### Search over biaxial strain in the (0001) plane for a chosen mean nearest-neighbour distance of ScAlN2 (P3m1)

This search sought the biaxial strain in the (0001) plane giving ScAlN2 (P3m1) a mean nearest-neighbour distance of 1.9268 Å, within 0.0008 Å. All runs used LDA with CP2K. Runs were possible only at -1.2, 0, +1.2 and +2.4 %.

Run 1 was made at 0 % and gave 1.9221 Å. It is known that stretching a crystal usually moves its atoms apart. Because the current value was too low, +1.2 % was chosen next. It gave 1.9266 Å. This was close enough to 1.9268 Å to end the search. In total it took two runs.